**Finding a crystal with a set elastic constant C33 among crystals that contain niobium**

Among 10 crystals that contain niobium, we look for one with an elastic constant C33 of 252.66 GPa within 20.00 GPa. PET-OMAD-S calculations in UPET 0.3.1 handle one candidate after the other. Earlier calculations give the formation energy of each candidate, listed below.

| candidate | structure | formation energy (eV/atom) |
|---|---|---|
| NbCu3Te4 | I-42m | 0.00 |
| Ti2NbW3N6 | P3m1 | -0.98 |
| TiTa2NbC4 | I-4m2 | -0.78 |
| Nb4Se3S | P-6m2 | -0.79 |
| ScNbC2 | R-3m | -0.68 |
| HfNbC | R3m | -0.61 |
| TaNbCN | P31m | -0.85 |
| TaNbIr6 | P-6m2 | -0.66 |
| TaNbMoP3 | P-6 | -0.96 |
| TaNb | P4/nmm | 0.00 |

In earlier results, crystals that contain niobium whose formation energy is higher mostly show an elastic constant C33 that is lower. The choice of candidates relies on this.

TaNbMoP3 comes first and gives an elastic constant C33 of 398.73 GPa.

The result exceeds the target. We pick ScNbC2, with a higher formation energy of -0.68 eV/atom, and obtain 389.57 GPa.

Too high, so we choose HfNbC, whose formation energy is higher at -0.61 eV/atom. Its result is 266.45 GPa.

HfNbC meets the target with 266.45 GPa, after three runs.